### Finding a crystal with a target mean nearest-neighbour distance among crystals that contain tantalum

Among 12 crystals that contain tantalum, we want one with a mean nearest-neighbour distance of 2.159 Å, give or take 0.030 Å. The calculations use PBEsol in VASP and treat one candidate per run.

To guide the choice, here is the mean atomic mass of every candidate, known before the search.

| candidate | structure | mean atomic mass (u) |
|---|---|---|
| TiTa2CN2 | P-6m2 | 75.0 |
| Mg2TaMoO6 | R3 | 42.2 |
| Ta2NbSiC2 | I4mm | 84.5 |
| Ta3WMo3 | R3m | 144.9 |
| TiTaVB3 | Imm2 | 52.0 |
| TiTaIr4 | F-43m | 166.3 |
| Ta2Nb2C3N | P3m1 | 74.7 |
| HfTa2C3 | P2/m | 96.1 |
| HfTi3TaN5 | R3m | 57.3 |
| Ta2Al12WMo | Pmmm | 60.3 |
| Y2TaNbO8 | Pnc2 | 48.3 |
| TaSiGe | Pmc2_1 | 93.9 |

Earlier results for crystals that contain tantalum show that those with a higher mean atomic mass mostly have a larger mean nearest-neighbour distance. This guides which candidate to try next. For the first candidate, TiTaIr4, the calculation gives 2.693 Å. The result is above the target. We move to a crystal with a lower mean atomic mass, TaSiGe at 93.9 u, and obtain 2.561 Å. Since the value is too high, we pick Mg2TaMoO6, whose mean atomic mass is lower at 42.2 u. The calculation gives 2.005 Å. Fitting a straight line to the last two results places the target at a mean atomic mass of about 56.5 u. HfTi3TaN5, at 57.3 u, is the closest of those left, and its result is 2.139 Å. Since this matches 2.159 Å within the tolerance, the search ends with this crystal.